Question: at which pressure does the lattice parameter c of LaScO3 (P3m1) reach 5.830 Å, within 0.010 Å? Answered by calculations with r2SCAN in VASP 6.6.1. The admissible settings are 0, 2, 4 and 8 GPa, and no others.

First run, at 0 GPa: 5.866 Å.

It is known that pressure usually shortens the lattice parameters. With the value too high, the search moves to 2 GPa, which gives 5.809 Å. Between 0 GPa and 2 GPa there is no further setting, and the target of 5.830 Å lies between their results. Neither result is within the tolerance. The best available is 2 GPa, which gives 5.809 Å. Interpolating linearly gives an estimate of about 1.3 GPa for the target.